This entry searches 12 crystals of space group R3m for a mean nearest-neighbour distance of 2.6981 Å, within 0.0300 Å. Each candidate is calculated in turn with PBE in VASP 6.6.1.

The mean atomic mass is available for all candidates before the search. The list follows.

```
candidate,mean atomic mass (u)
HfSi4Ge4C,59
AlGa3In3As7,79
KNbSe3,74
In3Pt2Sn,142
ZrTaSiC,78
GaIn3SbAs3,95
Pb5Te3Se2,158
HfTi3TaN5,57
GdY2Fe9,70
TiInCN,47
Mg2Zn2HgO5,46
LuYBiAs,137
```

For crystals of space group R3m, the mean atomic mass and the mean nearest-neighbour distance mostly rise together. Earlier results show this. The choice of the next candidate follows it.

The search starts with HfTi3TaN5. The result is 2.1617 Å.

The result is below the target. The next candidate should have a higher mean atomic mass. LuYBiAs, at 137 u, gives 2.9494 Å.

The result is above the target. The next candidate should have a lower mean atomic mass. AlGa3In3As7, at 79 u, gives 2.5258 Å.

A linear estimate from the last two results gives a mean atomic mass of about 103 u. The closest remaining candidate is GaIn3SbAs3, at 95 u. The result is 2.6341 Å.

This search ends with no crystal found. It used four runs. The wanted mean atomic mass is expected between 95 u and 137 u, based on the results and the search rule. The candidates not yet computed all fall outside that range. The best result is 2.6341 Å, obtained for GaIn3SbAs3.